The task is to find the share of Mg replaced by Zn at which Mg4SiSnO8 (F-43m) has a maximum zone-centre vibration frequency of 798 cm⁻¹. A result within 1 cm⁻¹ counts. We use r2SCAN in the unnamed code. The answer must come from the settings we can actually run. Those are 0, 25, 50, 75 and 100 %, and only those.

First try: 50 %. This gives 791 cm⁻¹. The result lies below the target. One run gives no direction, so we test 75 %. That gives 783 cm⁻¹. A linear estimate from the last two runs puts the target near 28 %. We take the closest setting we have, 25 %. The result is 798 cm⁻¹. The result lies within the tolerance. The search is over after three runs.